### Tuning the density of ZrTi2N3 (I4/mmm) by biaxial strain in the (001) plane

Using r2SCAN in the unnamed plane-wave code, we looked for the biaxial strain in the (001) plane at which the density of ZrTi2N3 (I4/mmm) comes to 5.870 g/cm³, allowing a deviation of 0.020 g/cm³. Calculations are available only at -2, -1, 0, +1 and +2 %, so the answer is limited to these settings.

A first calculation at 0 % yields 6.039 g/cm³. Given that stretching a crystal usually lowers its density, a value that is too high points toward +1 %, and the run there gave 5.948 g/cm³.

The last two runs, joined by a straight line, suggest roughly +1.9 %, and the nearest setting we could use, +2 %, yields 5.858 g/cm³. With this the target of 5.870 g/cm³ is met within the tolerance, and the search is complete.